Task: find the share of Ga replaced by Al that gave Ga2PN (Pmn2_1) a longitudinal speed of sound of 6.253 km/s, to within 0.200 km/s. The calculations were done with MACE-MPA-0 in MACE. The available settings were 0, 25, 50, 75 and 100 %, and no calculations were made between or beyond them.

We began at 0 % and obtained 4.860 km/s. With the first run at the end of the available range and its result too low, every remaining candidate lay on one side. We took 50 % next and obtained 6.184 km/s. The value was within the tolerance of the target, which ended the search.